Locating a required electron affinity among single layers

This search aims to identify, among 12 single layers, one whose electron affinity equals 0.804 eV within 0.100 eV. The electron affinity of each candidate is computed individually with r2SCAN+D3(BJ)-ATM in the unnamed plane-wave code.

The following table gives, for each candidate, the band gap taken from earlier calculations.

\begin{tabular}{lr}
\hline
candidate & band gap (eV) \\
\hline
BN & 5.2 \\
ZrHf2Se6 & 0.9 \\
InSe & 2.0 \\
WSeS & 1.8 \\
Sn2O3 & 2.4 \\
AlHSO & 4.1 \\
MoSeS & 1.7 \\
CaCdBr4 & 4.0 \\
BiSbS3 & 1.1 \\
ZrHfS4 & 1.5 \\
SnSe2 & 1.1 \\
GeSbTe3 & 1.0 \\
\hline
\end{tabular}

Among single layers, earlier results indicate that a larger band gap mostly goes with a smaller electron affinity. The search uses this as a guide.

1. The search starts with AlHSO, for which the calculation gives 1.821 eV.
2. To bring the result down, a candidate with a larger band gap is needed. The next calculation is for BN, with a band gap of 5.2 eV, and gives 0.807 eV.

This crystal is therefore the one sought, and the search ends here.